Calculations with PBEsol in VASP 6.6.1 were used to find at which pressure the volume per atom of Li2TaNbO6 (R3) came to 10.349 Å³, within 0.030 Å³. Runs were possible only at 0, 2, 4, 6 and 8 GPa.

At 0 GPa, the first result was 10.511 Å³. The value so far was too high. Since pressure lowers the volume per atom, the next run used 2 GPa, which gave 10.348 Å³. This met the target within the tolerance. In all, two runs were made.